Among 9 crystals of two elements, we look for one with a maximum zone-centre phonon frequency without LO shift of 474.52 cm⁻¹ within 20.00 cm⁻¹, calculating candidates one at a time with revPBE in Quantum ESPRESSO.

The volume per atom of each candidate, known from earlier calculations, is listed below.

```
candidate,structure,volume per atom (Å³)
InP,wurtzite,26.9
YBi,rock salt,32.3
AlSb,wurtzite,30.5
SnC,zinc blende,16.6
SrSe,rock salt,32.2
HfC,rock salt,12.7
SnO2,rutile,12.8
LuTe,rock salt,27.9
ScN,rock salt,11.6
```

Previous results for crystals of two elements link a larger volume per atom mostly to a lower maximum zone-centre phonon frequency without LO shift, and the choice is based on this. The search begins with SnO2, with a maximum zone-centre phonon frequency without LO shift of 695.13 cm⁻¹. The value exceeds the target, so InP, with a larger volume per atom of 26.9 Å³, comes next and gives 308.79 cm⁻¹. Since the result is too low, we turn to a smaller volume per atom and take SnC (16.6 Å³). It gives 533.46 cm⁻¹. The search ended with no match. The guiding rule and the results so far place the volume per atom of the wanted crystal between 16.6 Å³ and 26.9 Å³. No untried candidate lies in this interval. Closest result: SnC, with 533.46 cm⁻¹.